Using Quantum ESPRESSO and r2SCAN, the minimum direct gap of 12 crystals that contain oxygen is calculated candidate by candidate until one reaches 3.836 eV within 0.100 eV. These values were computed on structures relaxed beforehand with PBEsol.

Already available for each candidate is its mean atomic mass, as listed here.

```
candidate         mean atomic mass (u)
LaScO3 (I4/mcm)                   46.4
K2ZnC2O6 (R-3m)                   24.0
YNbO4 (P2_1)                      41.0
TiO2 (Pnma)                       26.6
ZnO (wurtzite)                    40.7
LiNbO3 (R3c)                      29.6
ZnCdO2 (P-4m2)                    52.4
RbAgO (P4/nmm)                    69.8
LaScAl2O6 (R32)                   33.4
BaSrZr2O6 (Cmmm)                  50.3
BaSrTi2O6 (P4mm)                  41.7
K2MgC2O6 (R-3m)                   20.2
```

Among crystals that contain oxygen, earlier results show that the minimum direct gap is mostly smaller where the mean atomic mass is higher. This rule guides the search.

The first candidate is RbAgO, whose minimum direct gap comes out as 0.946 eV. To bring the value up, the next candidate has a lower mean atomic mass: BaSrTi2O6 (41.7 u). It returns 2.799 eV. A straight line through the last two results puts the target at a mean atomic mass of about 26.0 u. Of the remaining candidates, TiO2 (26.6 u) comes nearest and gives 3.884 eV. With this crystal the search ends after three runs.